### Determination of the biaxial strain in the (10-10) plane that yields a target maximum zone-centre phonon frequency without LO shift in CoPtO2 (R-3m)

The target is a maximum zone-centre phonon frequency without LO shift of 811.13 cm⁻¹ for CoPtO2 (R-3m), within 5.00 cm⁻¹. The corresponding biaxial strain in the (10-10) plane is located by a sequence of HSE06 calculations in the unnamed plane-wave code. The set of settings at which runs are possible is limited to -1.5, 0, +1.5 and +3 %.

Starting at 0 %, the calculation returns 775.97 cm⁻¹.
The value falls short of the target. Since one run does not indicate the direction of change, a second calculation is made at −1.5 %. It gives 813.32 cm⁻¹.
This value meets the target of 811.13 cm⁻¹ within the tolerance, and no further run is needed.